At what pressure does the change in volume per atom of ReMoS4 (P-6m2) come to -1.8 %, within a tolerance of 0.1 %? This is settled by calculations at the PBE+D3(BJ) level in GPAW. Calculations are, however, available only at 0.5, 1, 1.5 and 2 GPa, so the answer must be drawn from these settings alone.

At 2 GPa, the calculation yields -3.2 %. At the extreme setting tried first, the value came out too low. This leaves only the settings on one side of it, and of these 1.5 GPa is the next to be tried, yielding -2.5 %. Taking the last two results to lie on a straight line gives an estimate of about 1.00 GPa, and the run is made at the nearest available setting, 1 GPa. It gives -1.8 %. This falls within the tolerance, and the search concludes after three runs.